**Finding the pressure at which ZrHf4N5 (R-3m) reaches a target lattice parameter c**

At which pressure does the lattice parameter c of ZrHf4N5 (R-3m) reach 38.765 Å, within 0.020 Å? Calculations with PBEsol in VASP 6.6.1 are used to find it. Runs are possible at 0, 3, 6 and 9 GPa only.

Starting at 0 GPa gives 39.023 Å. The search moves to 6 GPa, because the value is too high and pressure usually shortens the lattice parameters. At 6 GPa the result is 38.760 Å.

That meets the target of 38.765 Å. Search complete. Exactly 38.765 Å corresponds to roughly 5.89 GPa, interpolated between the runs.